Among 16 crystals that contain boron, which one reaches a Debye temperature of 218.13 K, within 20.00 K? Candidates are calculated one by one with MACE-MPA-0 in MACE 0.3.16.

Based on earlier calculations, the candidates have the following volume per atom:

```
candidate          volume per atom (Å³)
Al2BSb2As (Cm)                     23.5
Al4B2As5P (Cm)                     19.7
Ge2B12C (Cm)                        9.4
LaScB2Se6 (R-3)                    25.7
GaBP2 (P3m1)                       15.7
ZrZnB2O6 (R-3)                     10.3
AgSnBO4 (I-4)                      13.9
LuTiB4 (Immm)                       9.9
BSb (zinc blende)                  18.6
BAs (zinc blende)                  13.9
B8Sb4AsP3 (I-4m2)                  15.2
MgSi2B2 (Pnnm)                     13.3
B7Sb3P4 (R3m)                      14.6
MgHfB2O6 (R-3)                     10.1
InBPN (Pmc2_1)                     14.5
Al2InBAs4 (Cm)                     22.6
```

To pick the next candidate, it helps that earlier results for crystals that contain boron show the Debye temperature mostly falling as the volume per atom rises: a larger volume per atom tends to mean a lower Debye temperature.

First up is MgHfB2O6, which gives 586.83 K. To bring the value down, Al4B2As5P is next, as its volume per atom is larger (19.7 Å³). The result is 368.82 K. With the last result too high, Al2BSb2As follows (volume per atom 23.5 Å³, which is larger), and it gives 289.04 K. Since the result is above the target, I picked LaScB2Se6, with a larger volume per atom of 25.7 Å³, and got 216.22 K. With that, the search is over, since this crystal meets the target within tolerance.